The strain along [100] under uniaxial stress needed for a set volume per atom of YScIn2N4 (Pmm2)

For YScIn2N4 (Pmm2), find the strain along [100] under uniaxial stress that gives a volume per atom of 13.21 Å³, within 0.01 Å³. Method PET-OMat-S, program UPET. Settings other than -0.8, 0, +0.8 and +1.6 % cannot be run.

The first setting, -0.8 %, gives 13.04 Å³. So far the value is too low. It is known that stretching a crystal usually gives it more volume, so the next run uses +0.8 % and gives 13.16 Å³. The last two points, joined by a straight line, give about +1.47 %. Closest available is +1.6 %, giving 13.21 Å³. This lies within tolerance. No further runs are needed.